A screen of films that contain iron for a chosen net spin moment per atom

Among 10 films that contain iron, we look for a net spin moment per atom of 0.830 μB, allowing a tolerance of 0.040 μB. The net spin moment per atom is computed with WC in GPAW, one candidate at a time. The geometries were taken from a preceding relaxation with PBEsol. For each candidate, the density of states near the Fermi level from earlier calculations is given in the table below.

```
candidate       crystal structure                     film  DOS within 0.2 eV of the Fermi level (states/eV per atom)
FeRu2Sn(110)              Heusler                    8.7 Å                                                      1.038
FeCo2Ru(110)                    –   8 Å, Ru at the surface                                                      1.042
Fe2Si(001)                 I4/mmm                    8.8 Å                                                      1.006
FeB(001)                     Pnma                    5.9 Å                                                      0.602
Fe3Pt(111)             Cu3Au type                    8.5 Å                                                      1.287
Fe3Ni5Ru2(110)                  –   9 Å, Ru at the surface                                                      1.353
Fe5Co3Ru2(110)                  –  10 Å, Ru at the surface                                                      1.056
Fe2Co3W(010)                    –   12 Å, W at the surface                                                      1.210
FeB4(010)                    Pnnm                    7.9 Å                                                      0.333
Fe2O3(0001)                  R-3c                    6.6 Å                                                      0.809
```

Among films that contain iron, a higher density of states near the Fermi level has mostly gone together with a larger net spin moment per atom in earlier results, and the choice of candidates is guided by this.

We start with FeCo2Ru(110), which gives 1.880 μB.

The result lies above the target. Moving to a lower density of states near the Fermi level, we calculate FeB(001) (density of states near the Fermi level 0.602 states/eV per atom) and find 0.848 μB.

This crystal matches the target of 0.830 μB within the tolerance and is the one that was looked for.